We searched for the share of Sn replaced by Si that gave SnC (zinc blende) a lattice parameter a of 4.3518 Å, within 0.0300 Å. The calculations used PET-MAD-S 1.6 in UPET 0.3.1. The available settings were 0, 25, 50, 75 and 100 %. No others could be used.

The search began at 75 %, which gave 4.5355 Å.

The value lay above the target. One run could not tell us which way to move. At 25 %, we got 4.8731 Å.

The result moved away from the target. A run at 100 %, on the other side, gave 4.3578 Å.

This lay within the tolerance of the target, so we stopped.